Tuning the mean nearest-neighbour distance of TiN (rock salt) by pressure

I wanted to find the pressure at which TiN (rock salt) had a mean nearest-neighbour distance of 2.109 Å, to within 0.001 Å, and ran PBE calculations in GPAW 26.7.0 to find it. I was limited to runs at 0, 2.5, 5, 7.5 and 10 GPa, so no intermediate settings were tried.

The starting point was 0 GPa, and the run there gave 2.126 Å. With the result too high, I used the fact that pressure usually brings the atoms closer together to pick the side of the next step. 5 GPa gave 2.114 Å. A straight line through the last two runs reached the target at about 7.1 GPa. The nearest available setting was 7.5 GPa, which gave 2.108 Å. Since that was close enough to 2.109 Å, no further runs were needed.